Goal: find which of 12 crystals of space group P4/mmm has a minimum direct gap of 2.917 eV, within 0.050 eV. We calculate the minimum direct gap one candidate at a time with SCAN in GPAW. The structures come from an earlier relaxation with PBEsol, a different method from the one used here.

Known beforehand for all candidates, the mean atomic mass is:

```
candidate  mean atomic mass (u)
TiSnPb2O6                 67.70
Sr2HfTiO6                 49.76
SrZrAl2O6                 32.88
CaZrAl2O6                 28.13
Cs2YAgCl6                 67.53
Sr2TiPbO6                 52.63
BaZrAl2O6                 37.85
MgZrAl2O6                 26.55
Sr2ZrTiO6                 41.03
K3BaSe2Cl                 64.00
Ba2HfTiO6                 59.70
ZrTiPb2O6                 64.95
```

The choice follows a trend from earlier results: in crystals of space group P4/mmm, the mean atomic mass and minimum direct gap mostly move in opposite directions, so a higher mean atomic mass points to a smaller minimum direct gap.

We begin the search at K3BaSe2Cl, which yields 1.281 eV.

Since the value is too low, we try MgZrAl2O6, which has a lower mean atomic mass (26.55 u). Result: 3.113 eV.

The linear estimate from the last two results points to a mean atomic mass near 30.56 u. The closest remaining candidate is SrZrAl2O6, at 32.88 u. Result: 2.770 eV.

A straight line through the last two results puts the target at a mean atomic mass of about 30.17 u. Of the candidates left, CaZrAl2O6 comes nearest (28.13 u) and gives 2.876 eV.

The result meets the target of 2.917 eV, so this crystal is the answer.